You wanted to know which of the 8 sheets that contain selenium has an electron affinity of 5.5 eV, within 0.1 eV. Since the electron affinity has to be calculated for one candidate at a time, I ran them one after another with r2SCAN in VASP. The geometries come from an earlier relaxation with PBEsol, not from these calculations. For each candidate, the band gap is known from earlier calculations. Here they are:

```
candidate      band gap (eV)
Ti2Se3S                 0.67
Hf2Se3S                 0.88
GaIn2Se3                2.21
Sn2SeS                  1.29
Zr2Se3S                 1.17
ScInSb4Se8Br2           1.41
GeSn3Se7S               0.77
Mo3Te2Se4               1.53
```

Earlier results for sheets that contain selenium show that those with a larger band gap mostly have a smaller electron affinity, and I used this to guide the choice.

The search began with GaIn2Se3, at 3.7 eV.

This was too low, which called for a smaller band gap. I chose Sn2SeS at 1.29 eV, and the result was 3.1 eV.

Against expectation, the value for Sn2SeS drifted away from the target, a sign that the band gap is not all that matters. I went on searching. To bring the value up, the next candidate needed a smaller band gap, so I took Ti2Se3S (0.67 eV), which gave 5.7 eV.

From a straight line through the last two results I estimated a band gap of about 0.72 eV, and GeSn3Se7S, at 0.77 eV, was the closest one still untried. Its result was 5.4 eV.

That makes this crystal the one being looked for, and the search stops here.